### Finding the biaxial strain in the (001) plane that gives PbS (rock salt) the wanted density

Question: at which biaxial strain in the (001) plane does PbS (rock salt) reach a density of 6.995 g/cm³, to within 0.020 g/cm³? The answer comes from r2SCAN calculations run in VASP. We only have calculations at 0, +1.2, +2.4 and +3.6 %, so those are the settings to choose from.

The search begins at 0 %, with a result of 7.451 g/cm³.
The value so far is too high. Since stretching a crystal usually lowers its density, the next setting to try is +1.2 %, which gives 7.298 g/cm³.
A straight line through the last two runs reaches the target at about +3.6 %. The nearest available setting is +3.6 %, which gives 7.005 g/cm³.
It is within the tolerance, so the search is done after three runs.